The question is at which pressure the density of Ge3SnTe4 (Pmmm) reaches 6.50 g/cm³, within 0.01 g/cm³. Calculations with r2SCAN in VASP answer it. Runs are available only at 0, 0.5, 1 and 2 GPa.

Run one is at 0 GPa and gives 6.27 g/cm³.

So far the result is too low. Because pressure raises the density, the search moved to 1 GPa. That run gave 6.39 g/cm³.

The last two runs, joined by a straight line, point to about 1.92 GPa. The next run is at 2 GPa, the nearest setting. It gives 6.50 g/cm³.

This value lies close enough to the target of 6.50 g/cm³. The search is complete.